Matching a desired band gap within a set of films that contain gallium

This search goes through 10 films that contain gallium to find one with a band gap of 1.03 eV within 0.06 eV. The calculations use PBEsol in VASP, one crystal at a time. Earlier calculations provide the mean nearest-neighbour distance for every candidate, as summarised below.

```
candidate           crystal structure    film  mean nearest-neighbour distance (Å)
Sc3Ga2N5(100)                    C2/m   4.5 Å                                1.961
Al2GaInSb4(11-20)                 R3m   4.4 Å                                2.644
GaBSO2(010)                      Ima2   9.0 Å                                1.650
GaN(10-10)                   wurtzite   8.3 Å                                1.872
Ga2In3As2P3(010)                 Imm2   4.1 Å                                2.419
Ga5Sb4As(100)                     I-4   4.8 Å                                2.654
Ga3InAs2P2(010)                    Cm   4.0 Å                                2.352
Al2GaSb2As(010)                  Imm2  12.7 Å                                2.530
Ga2In2SbAs3(11-20)                R3m  10.6 Å                                2.532
Al2GaSb3(100)                    Imm2   6.5 Å                                2.659
```

Since earlier results for films that contain gallium show that a larger mean nearest-neighbour distance mostly goes with a smaller band gap, the mean nearest-neighbour distance serves as a guide in this search. The search begins with Ga2In2SbAs3(11-20). Its calculated band gap is 0.64 eV. Since the value is too low, the next candidate is Ga3InAs2P2(010), with a smaller mean nearest-neighbour distance of 2.352 Å. Its result is 1.62 eV. Following a straight line through the last two results, the target should lie near a mean nearest-neighbour distance of 2.460 Å. The closest remaining candidate, Ga2In3As2P3(010) at 2.419 Å, gives 1.05 eV. It matches the target of 1.03 eV within the tolerance, and the search stops after three runs.